# A search of crystals with the cubic perovskite structure for a specified effective hole mass

The task was to identify which of 9 crystals with the cubic perovskite structure has an effective hole mass of 0.170 mₑ within 0.020 mₑ. The effective hole mass was computed successively for individual candidates with SCAN in VASP 6.6.1. The minimum direct gap of each candidate, known from earlier calculations, is listed in the following table.

| candidate | minimum direct gap (eV) |
|---|---|
| PbTiO3 | 2.021 |
| CsGeCl3 | 0.957 |
| CsGeI3 | 0.480 |
| CsGeBr3 | 0.625 |
| CsCaBr3 | 5.424 |
| CsPbBr3 | 1.899 |
| CsPbCl3 | 2.303 |
| ZrSnO3 | 2.082 |
| RbPbBr3 | 1.886 |

Earlier results establish a tendency within crystals with the cubic perovskite structure: those with a larger minimum direct gap mostly have a larger effective hole mass. The candidates were chosen with this in mind.

The first candidate, CsGeI3, gives an effective hole mass of 0.043 mₑ.

To raise the result, we selected a crystal with a larger minimum direct gap: CsGeCl3, at 0.957 eV. Its calculation yields 0.087 mₑ.

Fitting a straight line to the last two points, the target corresponds to a minimum direct gap near 1.857 eV. RbPbBr3, at 1.886 eV, is the nearest candidate left and yields 0.160 mₑ.

As this value matches the target within the tolerance, the search ends with this crystal, after three runs in total.